Among 14 crystals that contain aluminium, a crystal with a minimum direct gap of 2.23 eV, within 0.10 eV, is sought. Calculations with evGW0@r2SCAN in VASP are carried out for one candidate after another. The structures used here were obtained beforehand by relaxation with HSE06.

For all candidates, the mean atomic mass is known beforehand. The values are listed below.

```
candidate	structure	mean atomic mass (u)
Al2CuAsTe2	I-4m2	75
InAlN2	P3m1	42
GaAlAs2	P3m1	62
InAlSb2	P3m1	96
Sc3Al4GaN8	Cm	27
Sc2AlN3	C2/c	26
AlGaAsP	Pmm2	51
Al4HgAs4Se	R3m	69
La2ScAlO6	C2/m	45
Al4Sb2AsP	Cm	57
Al2CuAsS2	I-4m2	43
CaAl4As4Se	R3m	53
AlInAs2	P3m1	73
AlInP2	P3m1	51
```

For crystals that contain aluminium, earlier results indicate that the minimum direct gap mostly falls as the mean atomic mass rises. Candidates were therefore chosen on this basis.

First, GaAlAs2 is calculated, giving a minimum direct gap of 1.84 eV. With the result too low, Al4Sb2AsP is taken next, as its mean atomic mass of 57 u is lower. It gives 1.76 eV. For Al4Sb2AsP, the value moves away from the target, which shows that the mean atomic mass is not the only factor. The search is continued nonetheless. Since the value is too low, a candidate with a lower mean atomic mass is chosen. AlGaAsP (51 u) gives 2.35 eV. The last value lies above the target. Moving to a higher mean atomic mass, CaAl4As4Se (53 u) is calculated, and 2.27 eV is obtained. The target of 2.23 eV is matched within the tolerance by this crystal, and the search was closed after four runs.